**Tuning the volume per atom of ZrTiPb2O6 (I4/m) through the biaxial strain in the (001) plane**

At which biaxial strain in the (001) plane does the volume per atom of ZrTiPb2O6 (I4/m) come to 12.72 Å³, within 0.05 Å³? This is determined here by calculations with LDA, carried out in VASP. Runs can be performed at -1.5, 0, +1.5 and +3 %, and at no settings in between.

The first run, at +3 %, gives 13.12 Å³.

At this point the result is too high. It is known that stretching a crystal usually gives it more volume. This points the search toward 0 %, where the value is 12.62 Å³.

As the target lies between the results for 0 % and +3 %, we choose +1.5 %, in between, and obtain 12.86 Å³.

Both neighbouring settings, 0 % and +1.5 %, miss the tolerance, although the target of 12.72 Å³ lies between their results. The search therefore reports 0 % as the closest, with 12.62 Å³. Interpolating linearly between the two results gives an estimate of about +0.6 %.

All runs are collected in the following table in the order in which they were carried out.

```
strain (%),volume per atom (Å³)
3,13.12
0,12.62
1.5,12.86
```